**Adjustment of biaxial strain in the (110) plane to reach the required volume per atom of GaNi4CuSe8 (F-43m)**

Calculations with PBEsol in Quantum ESPRESSO were run to find the biaxial strain in the (110) plane that brought the volume per atom of GaNi4CuSe8 (F-43m) to 18.032 Å³ within 0.030 Å³. The available runs covered -1.5, -0.75, 0, +0.75 and +1.5 %, and nothing in between or beyond.

A first calculation at 0 % returned 18.326 Å³. It was known that stretching a crystal usually gives it more volume. As the current value was too high, the search moved to -0.75 %, which gave 18.169 Å³. A straight-line estimate through the last two results gave roughly -1.40 %. Rounded to the nearest available setting, -1.5 %, this yielded 18.047 Å³. The result met the target of 18.032 Å³ within the tolerance, so no further runs were made.